# Finding the biaxial strain in the (111) plane that gives Cu4ICl3 (P-43m) the mean nearest-neighbour distance we want

Here we're looking for the biaxial strain in the (111) plane that gives Cu4ICl3 (P-43m) a mean nearest-neighbour distance of 2.372 Å, within 0.002 Å. The calculations are done with MACE-MPA-0 in MACE. We can only run it at -3, -2, -1 and 0 %, so those are the settings to pick from.

Starting at 0 %, we get 2.407 Å. We know that stretching a crystal usually moves its atoms apart. With the current value too high, the sensible next step is -2 %, and that gives 2.382 Å. A linear estimate based on the last two runs says about -2.8 %. The nearest setting we have is -3 %, giving 2.371 Å. So we're within the tolerance, and that ends the search.